Tuning the electronic permittivity of NbAlO4 (Cmmm) by biaxial strain in the (010) plane

I want to know at what biaxial strain in the (010) plane the electronic permittivity of NbAlO4 (Cmmm) comes to 5.20, within 0.01, and I determine this from PBE calculations run in VASP. The settings open to me are 0, +0.8, +1.6 and +2.4 %. Nothing in between can be run.

The first run, at 0 %, gives 5.15. I began at one end of the available settings. The value was too low, so the only settings left to try were on one side, and I continued with +1.6 %. It gave 5.21. This value is acceptable, and I stopped the search. An interpolation between the runs puts the exact value of 5.20 at about +1.333 %.